I am searching 8 crystals of space group R3m that contain phosphorus for a band gap of 1.94 eV, within 0.08 eV, calculating one candidate at a time with HSE06 in the unnamed code. The structures are not relaxed at this level. I took them from a PBEsol relaxation done beforehand. The table below gives the mean atomic mass of each candidate, which I already had.

```
candidate	mean atomic mass (u)
In4SbAsP2	89.7
Al4SbAsP2	45.8
AlInBiP	95.4
Ga4SbAsP2	67.2
AlInP2	50.9
Al6GaP7	32.0
Al2GaIn2P5	50.8
In5SbAs3P	95.2
```

Among crystals of space group R3m that contain phosphorus, a higher mean atomic mass has mostly gone with a smaller band gap in earlier results, so I let that guide the choice. I started with AlInBiP and got 0.00 eV. To bring the value up I chose Al2GaIn2P5, whose mean atomic mass of 50.8 u is lower. Its result is 1.94 eV. Al2GaIn2P5 comes out at 1.94 eV, which meets the target of 1.94 eV.